At which biaxial strain in the (001) plane does the strain normal to the plane of Cr3Rh (Pm-3n) reach -0.4 %, within 0.1 %? We answer this with SevenNet-l3i5 calculations in SevenNet. Runs can be carried out at -1, -0.5, +0.5 and +1 % but not in between or beyond these settings.

The search begins at -1 %, with a result of 0.8 %. So far the value is too high. Since a crystal that is stretched in a plane usually gets thinner across it, the next run moves to the side that this points to, with +0.5 %, and gives -0.4 %. With the result inside the tolerance around the target of -0.4 %, the search is complete.